We want the biaxial strain in the (110) plane at which the mean nearest-neighbour distance of Al2CdS4 (I-4) reaches 2.2940 Å, within 0.0006 Å, and we find it with PBEsol calculations in Quantum ESPRESSO. The runs are limited to -1, 0, +1 and +2 %, and nothing in between.

Running first at 0 %, we get 2.2992 Å. Right now we are too high. Here the physics helps: stretching a crystal usually moves its atoms apart. That points us to -1 %, which gives 2.2941 Å. That falls inside the tolerance around the target, and we are done after two runs.